The candidates are 8 crystals of three elements, and the target is a Young's modulus of 183 GPa, within 4 GPa. Calculations with SevenNet-l3i5 in SevenNet 0.13.0 treat them one at a time. Values of the volume per atom, known from earlier calculations, are given for each candidate in the table below.

```
candidate             volume per atom (Å³)
AlFe2Mo (Heusler)                   12.542
VRuSi (half-Heusler)                15.327
Hf4VC5 (R-3m)                       11.843
ScTaO4 (Pnc2)                       11.968
CoRu2Sn (Pm-3m)                     14.625
AlB2P3 (Imm2)                       13.811
FePd6Pt (P4/mmm)                    15.006
AlAgTe2 (R-3m)                      25.328
```

Among crystals of three elements, a larger volume per atom mostly goes with a lower Young's modulus, according to earlier results. The search uses this trend to pick the next candidate.

1. CoRu2Sn comes first and gives 85 GPa.
2. This is too low, so a crystal with a smaller volume per atom is next: Hf4VC5, with 11.843 Å³. It gives 409 GPa.
3. A linear estimate from the last two results places the target near a volume per atom of 13.784 Å³. The closest remaining candidate is AlB2P3 (13.811 Å³), which yields 184 GPa.

This crystal is the one sought, which ends the search after three runs.